Using SCAN in GPAW, I searched for the biaxial strain in the (0001) plane at which MoS2 (R3m) has a band gap of 0.541 eV, within 0.020 eV. Before the calculations, the crystal structures had been relaxed with PBE+D3(BJ). My runs can be set up at 0, +0.75, +1.5 and +2.25 % and nowhere else.

My first run was at 0 %, and the result is 0.863 eV. At the extreme setting used first, the result was too high. I therefore turned to the remaining side and ran +1.5 %, which gives 0.692 eV. Drawing a straight line through the last two points puts the target at about +2.82 %. At +2.25 %, the closest available setting, the result is 0.549 eV. With this result the search is finished, after three runs in total.

The table below lists all runs described above, in the order in which I made them.

```
strain (%)  band gap (eV)
0                   0.863
1.5                 0.692
2.25                0.549
```